### Finding the strain along [0001] under uniaxial stress that gives YGa2 (P6/mmm) a chosen density

This part searches for a value of the strain along [0001] under uniaxial stress that brings the density of YGa2 (P6/mmm) to 5.947 g/cm³. Results within 0.010 g/cm³ count as a match. The method is LAK, and the program is VASP. Results can be computed for -3, -1.5, 0, +1.5 and +3 %, but not for any other setting.

The search begins at 0 %. Here the result is 5.888 g/cm³. So far the result is too low. Since stretching a crystal usually lowers its density, the next setting should be −3 %. The run with −3 % gives 5.997 g/cm³. Following a straight line through the last two points, the target lies near −1.6 %. The next run is therefore at −1.5 %. It gives 5.946 g/cm³. This result is within the tolerance of the target. The search ends here.

The following table gives each run in the order of calculation.

```
strain (%)	density (g/cm³)
0	5.888
-3	5.997
-1.5	5.946
```